To find which of 11 crystals that contain phosphorus reaches a mean nearest-neighbour distance of 2.407 Å to within 0.010 Å, candidates were calculated in turn using PET-MAD-S 1.6 as implemented in UPET.

The following table lists the candidates with their previously known mean atomic masses.

```
candidate     structure  mean atomic mass (u)
GaIn3P4              Pm                    67
Al3In2P5            R3m                    47
Al3GaAs3P           R3m                    51
SnP3               R-3m                    53
Cd4PTe2Br          Pmm2                   102
Ga2InSbAsP       Pmn2_1                    80
WP2                C2/m                    82
CaZn2SbP           P3m1                    65
Al4Bi2SbP         I-42m                    85
In5BiSb3P           R3m                   118
AlIn5SbAs3P2         Cm                    84
```

In earlier results for crystals that contain phosphorus, the mean atomic mass and the mean nearest-neighbour distance mostly rise together, and this relation guided which candidate came next. The first candidate is CaZn2SbP, whose mean nearest-neighbour distance comes out as 2.621 Å. This is too high, so a crystal with a lower mean atomic mass is taken next: Al3In2P5, with a mean atomic mass of 47 u. It gives 2.413 Å. This crystal is therefore the one that was sought, and the search ended there.